Which biaxial strain in the (0001) plane gives ReO3 (P6_322) the in-plane stress I want

The question here is which biaxial strain in the (0001) plane gives ReO3 (P6_322) an in-plane stress of 7.42 GPa, within 0.90 GPa. I calculated it with PBE in CP2K. The only settings available for runs are -3, -1.5, +1.5 and +3 %.

I started at +1.5 %, which gives 4.57 GPa.

The result so far is too low. Since more stretching needs more tensile stress, I moved to +3 %, which gives 8.98 GPa. The search ends without a match. The target of 7.42 GPa lies between the results for +1.5 % and +3 %, which are neighbouring settings, but neither is within the tolerance. The closest is +3 %, with 8.98 GPa. A straight line between the two results reaches the target at about +2.5 %.